Which of the crystals that contain indium has the wanted maximum zone-centre phonon frequency without LO shift

The task is to find a crystal with a maximum zone-centre phonon frequency without LO shift of 710.0 cm⁻¹, within 20.0 cm⁻¹, among 15 crystals that contain indium. Each candidate is calculated separately with r2SCAN in the unnamed code. Previous calculations supply the volume per atom for all candidates. They are listed below.

| candidate | structure | volume per atom (Å³) |
|---|---|---|
| Al3InSb4 | Pmm2 | 30.77 |
| YInO3 | R32 | 13.71 |
| Sr3TaIn3Si2O14 | P321 | 14.45 |
| Sc2AlInO6 | R3 | 11.08 |
| InAgHg2Te4 | I-42m | 34.78 |
| GaIn5BiP5 | Pmm2 | 26.60 |
| Al2In2SbAs3 | Amm2 | 27.10 |
| Li2ScInO4 | I-4m2 | 10.53 |
| AlInO3 | R-3c | 9.91 |
| In2Pd | antifluorite | 21.79 |
| ScGa2InO6 | P-3m1 | 11.25 |
| AlIn5N6 | Pmm2 | 14.62 |
| La5In3 | P6_3/mcm | 34.90 |
| Al3GaInAs5 | R3m | 23.92 |
| La2AlInO6 | R-3 | 12.45 |

Among crystals that contain indium, a larger volume per atom has in earlier results mostly gone together with a lower maximum zone-centre phonon frequency without LO shift. The search draws on this tendency.

Starting with GaIn5BiP5, we obtain 330.4 cm⁻¹.

The value lies below the target. A smaller volume per atom is called for, and La2AlInO6, at 12.45 Å³, gives 705.1 cm⁻¹.

With 705.1 cm⁻¹, La2AlInO6 lies within the tolerance. The search ends after two runs.